**Choosing the biaxial strain in the (11-20) plane for a desired strain normal to the plane in IrRu3 (P-3m1)**

The aim of this search is to find the biaxial strain in the (11-20) plane at which the strain normal to the plane of IrRu3 (P-3m1) reaches -0.5 %, within 0.1 %. The question is answered with r2SCAN calculations in VASP. Only the settings -2, -1, +1 and +2 % are available for the runs.

Starting at -2 %, the calculation returns 1.4 %.

So far the value is too high. Since a crystal that is stretched in a plane usually gets thinner across it, the next setting should lie on the side that corrects this, and -1 % was chosen. It gave 0.7 %.

A straight line through the last two results reaches the target at about +0.7 %. The nearest available setting is +1 %, which gives -0.6 %.

This is close enough to the target to end the search, which took three runs in total.

The runs discussed so far are summarised in the table below, which keeps the order in which they were performed.

| strain (%) | normal strain (%) |
|---|---|
| -2 | 1.4 |
| -1 | 0.7 |
| 1 | -0.6 |